For VWN2 (Imm2), the share of V replaced by Ti was sought at which the calculated volume per atom equals 9.615 Å³ within 0.030 Å³. All runs used PBE in SIESTA 5.4.2. Runs are restricted to 0, 33.3, 66.7 and 100 %.

A value of 9.963 Å³ is obtained in the first run, at 100 %. The first run was made at one end of the available range, and its result was too high. Only settings on one side of it therefore remain, and the next run uses 33.3 %, which gives 9.691 Å³. The linear estimate based on the last two runs is about 15 %. Running at the nearest available setting, 0 %, yields 9.563 Å³. For the neighbouring settings 0 % and 33.3 %, the results lie on either side of 9.615 Å³, yet neither is close enough. The search therefore ends without a match. The nearest result, 9.563 Å³, belongs to 0 %, and a linear estimate puts the target at about 14 %.